The aim is to find the biaxial strain in the (0001) plane at which AlGaSbAs (R3m) has a minimum direct gap of 0.20 eV, within 0.01 eV. The runs use PBE in CP2K 2026.2. The possible settings are -2, -1, 0, +1 and +2 %. Values between them were not calculated.

A first calculation at +1 % yields 0.17 eV. This is too low. One run does not show which way to go. A second run is made at −1 %. It gives 0.24 eV.

A straight line through the last two runs reaches the target at about +0.1 %. The nearest available setting is 0 %. It gives 0.20 eV. The result lies within the tolerance. No further runs were needed.